There are 10 crystals that contain hafnium to choose from. We want one with a formation energy of -1.32 eV/atom, give or take 0.10 eV/atom. Each candidate is calculated in turn with MACE-MPA-0 in MACE.

Earlier calculations give the mean nearest-neighbour distance of each candidate. The table lists them.

```
candidate           mean nearest-neighbour distance (Å)
HfSiO4 (I4_1md)                                   1.819
ZrHfSiGeO8 (Cm)                                   1.880
CaHfRu2O6 (R32)                                   2.040
ZrHfTiGeO8 (I-4)                                  1.886
HfMn4Al8 (I4/mmm)                                 2.570
HfTiCrN3 (I4mm)                                   2.050
HfCrC2 (R-3m)                                     2.132
Sr2ZrHfO6 (P2_1/c)                                2.192
Hf2NiIr (P4/mmm)                                  2.788
Zr2HfWS8 (C2/m)                                   2.495
```

A rule of thumb guides the next pick. In earlier results for crystals that contain hafnium, those with a larger mean nearest-neighbour distance mostly have a higher formation energy.

1. For ZrHfTiGeO8, the first candidate, the formation energy is -3.06 eV/atom.
2. That is too low. So the next crystal should have a larger mean nearest-neighbour distance. We pick Zr2HfWS8, with 2.495 Å. It gives -1.25 eV/atom.

So the search has found its crystal. It took two runs.